# Screening of crystals of space group R3 for a wanted Young's modulus

The search concerns 15 crystals of space group R3, of which one with a Young's modulus of 99 GPa (within 9 GPa) is wanted. Each Young's modulus is calculated separately with PBEsol in VASP. Values of the volume per atom, obtained in earlier calculations, are given for each candidate in the following table.

```
candidate      volume per atom (Å³)
Mg2TiSnO6                     10.78
Mg2HfTiO6                     10.76
YScAlInO6                     11.38
ScAl5N6                       10.99
Au6AsPS6                      20.51
NaTiSnBiO6                    12.24
Ni4Si3Ge                      11.54
ScAlGa2S6                     18.42
Co3IrSi4                      11.31
Al3InO6                        9.48
ScGa2BiO6                     11.34
ScAlGaBiO6                    10.85
Ca3Ga3Ge2SnH3                 17.86
Li2TaPO6                       8.88
AlGa3S6                       17.73
```

It is known from earlier results for crystals of space group R3 that the Young's modulus is mostly lower when the volume per atom is larger. The search is directed accordingly.

The search starts with ScGa2BiO6, giving 172 GPa.

The result exceeds the target, and a candidate with a larger volume per atom is therefore chosen, namely NaTiSnBiO6 (12.24 Å³). It yields 176 GPa.

Against the rule of thumb, the result for NaTiSnBiO6 lies further from the target, so other factors besides the volume per atom must play a role. The search continues. Since the target has been exceeded, AlGa3S6 is chosen for its larger volume per atom of 17.73 Å³, and it gives 98 GPa.

The target value of 99 GPa is reached with this crystal, after three runs in total.